Biaxial strain in the (001) plane and the volume per atom of MnCoB4 (Pmm2)

Target: a volume per atom of 7.451 Å³ for MnCoB4 (Pmm2), within 0.020 Å³. Variable: biaxial strain in the (001) plane. Method: PBEsol in CP2K. Runs can be made only at -1.2, 0, +1.2 and +2.4 %. Settings in between cannot be run.

First run: 0 %, giving 7.606 Å³.

Because stretching a crystal usually gives it more volume and the current value is too high, the next setting to try is -1.2 %. This yields 7.453 Å³. The result is close enough to the target 7.451 Å³. No further run is needed.